We search 12 crystals that contain cobalt for one whose Young's modulus equals 203.0 GPa within 8.0 GPa. Each candidate in turn gets a calculation with PET-OMat-S in UPET 0.3.1.

The following table collects the volume per atom of the candidates, as earlier calculations give it.

```
candidate           volume per atom (Å³)
TaNbCo6 (P4/mmm)                  12.053
Mn2Fe5Co3 (P4/mmm)                11.349
Mn2CoCuSb2 (R3m)                  17.637
Al9CoNi5 (R3)                     13.787
MnFe2Co (P4mm)                    11.383
Co3Si2SeS (R3m)                   13.246
AlCo2Ag2As (P3m1)                 15.291
Ta3Co2NiSi3 (P3m1)                15.184
Co6SiGe (P4/mmm)                  10.976
CoCuAs4 (P-1)                     17.729
Mn3CoSi4 (R3)                     11.372
Co3Pd (P-6m2)                     12.145
```

Earlier results for crystals that contain cobalt show that those with a larger volume per atom mostly have a lower Young's modulus, and this guides the choice of the next candidate. A first calculation for MnFe2Co yields 220.5 GPa. The result lies above the target. We therefore turn to Co3Pd, whose volume per atom of 12.145 Å³ is larger, and obtain 213.3 GPa. A linear estimate from the last two results points to a volume per atom near 13.235 Å³. The closest remaining candidate is Co3Si2SeS (13.246 Å³), which yields 199.6 GPa. The crystal thus fulfils the condition, and the search ends after three runs.